**Density of Ti2Al3Cu (Cm) as a function of biaxial strain in the (010) plane**

The aim is to establish the biaxial strain in the (010) plane for which the density of Ti2Al3Cu (Cm) lies within 0.007 g/cm³ of 4.404 g/cm³. To this end, runs at several settings were made with r2SCAN in GPAW 26.7.0. Only the settings -1.5, -0.75, 0, +0.75 and +1.5 % are accessible to calculation.

The initial run is made at −0.75 %. It gives 4.434 g/cm³. At this stage the result is too high. It is known that stretching a crystal usually lowers its density, and the search therefore moves to +0.75 %, where the value is 4.369 g/cm³.

According to a straight line through the last two points, the target lies at about −0.06 %. Of the available settings, 0 % is nearest. It yields 4.399 g/cm³. This result agrees with the target of 4.404 g/cm³ within the tolerance, and the search ends after three runs.